At which pressure does the band gap of AlGa3O6 (Cm) reach 3.16 eV, within 0.02 eV? Calculations with rVV10 in Quantum ESPRESSO are used to answer this question. The crystal structures used here had previously been relaxed with PBEsol. Calculations are available only at the following settings: 0, 3, 6, 9 and 12 GPa.

At 0 GPa, the starting point, the calculation returns 2.66 eV.
Since the first run already used an extreme setting and its result came out too low, there was no choice about the direction of the next step. That step was 3 GPa, with a result of 2.79 eV.
On a linear estimate from the last two runs, the target lies near 11.5 GPa. The nearest setting on offer is 12 GPa, with a result of 3.15 eV.
That is close enough to the target of 3.16 eV, so the search stops after three runs.

For reference, all of the runs discussed so far are collected in the following table, in the sequence in which they were made.

| pressure (GPa) | band gap (eV) |
|---|---|
| 0 | 2.66 |
| 3 | 2.79 |
| 12 | 3.15 |